**Selecting among crystals of three elements a crystal with a chosen band gap**

Our question is which of 8 crystals of three elements has a band gap equal to 5.520 eV, within a tolerance of 0.050 eV. We answer it by calculating one candidate at a time, with HSE06@PBE in GPAW. Before these calculations were made, the structures were relaxed with r2SCAN.

Before we begin, we collect the known values of mean atomic mass for all candidates in a table.

| candidate | mean atomic mass (u) |
|---|---|
| K3SeF (Pm-3m) | 43 |
| HfGe3O8 (P2/m) | 44 |
| KGaSe2 (I-42d) | 67 |
| GePb2O6 (C222) | 65 |
| Ba2Bi2O5 (P2_1/c) | 86 |
| Al5BN6 (P3m1) | 19 |
| TlGeI3 (cubic perovskite) | 132 |
| Na3TaS4 (I-43m) | 47 |

It helps to know a trend seen in earlier results for crystals of three elements: a higher mean atomic mass usually comes with a smaller band gap. We rely on this trend when picking candidates.

1. The first candidate is TlGeI3, with a calculated band gap of 0.584 eV.
2. This is too low, so we next choose a crystal with a lower mean atomic mass: Al5BN6, whose mean atomic mass is 19 u. It gives 5.551 eV.

This crystal therefore meets the target of 5.520 eV, and the search is complete. It took two runs.